The question was which of 9 crystals of space group I-4 has a longitudinal speed of sound of 8.0 km/s, within 0.1 km/s. The longitudinal speed of sound had to be calculated with PET-OMat-S in UPET for one candidate at a time. The known values of mean atomic mass for the candidates are these:

```
candidate	mean atomic mass (u)
TlFeAg2S4	75.5
Ga2HgS4	66.9
In2HgS4	79.8
SiGe5N8	35.9
Al4SbAsP2	45.8
Ga2HgSe4	93.7
Ga2HgTe4	121.5
CdCuGe2P4	55.6
GaCu2BiSe4	90.2
```

In earlier results for crystals of space group I-4, the mean atomic masses and longitudinal speeds of sound mostly move in opposite directions, a higher mean atomic mass going with a lower longitudinal speed of sound. I used this when choosing among the candidates.

The first calculation, for GaCu2BiSe4, gave 3.4 km/s.

The result being too low, the next candidate was SiGe5N8, which has a lower mean atomic mass (35.9 u). It gave 8.0 km/s.

That result identifies the crystal I was looking for, and no further candidates were examined.